Our goal is a band gap of 2.199 eV, within 0.100 eV, among 11 crystals that contain sodium. We run LDA in Quantum ESPRESSO 7.5 on one candidate at a time.

Before starting, here is the mean atomic mass of every candidate, taken as known.

```json
[
  {"candidate": "Ba6Na2TaBiO12", "structure": "R-3", "mean atomic mass (u)": 66.0},
  {"candidate": "NaLi7O4", "structure": "P-43m", "mean atomic mass (u)": 11.3},
  {"candidate": "Na4Ta3NbO12", "structure": "Im-3m", "mean atomic mass (u)": 46.0},
  {"candidate": "NaBeP", "structure": "P6_3/mmc", "mean atomic mass (u)": 21.0},
  {"candidate": "Na6Cr2BrClO8", "structure": "P4mm", "mean atomic mass (u)": 27.0},
  {"candidate": "Na4HgRh2Si", "structure": "R3m", "mean atomic mass (u)": 65.8},
  {"candidate": "NaNbO3", "structure": "R3c", "mean atomic mass (u)": 32.8},
  {"candidate": "Na2PdC2", "structure": "P-3m1", "mean atomic mass (u)": 35.3},
  {"candidate": "CsNa2", "structure": "P6_3/mmc", "mean atomic mass (u)": 59.6},
  {"candidate": "NaLiTaVO6", "structure": "R3", "mean atomic mass (u)": 35.8},
  {"candidate": "Na2SeO4", "structure": "Fddd", "mean atomic mass (u)": 27.0}
]
```

For crystals that contain sodium, earlier results suggest that the mean atomic mass and the band gap move in opposite directions: a higher mean atomic mass mostly means a smaller band gap. The choice of candidate follows this rule. Our first candidate, Na4HgRh2Si, gives a band gap of 0.000 eV. We are below the target. The next crystal, NaLiTaVO6, has a lower mean atomic mass (35.8 u) and gives 2.202 eV. This crystal meets the target of 2.199 eV within the tolerance, so we stop after two runs.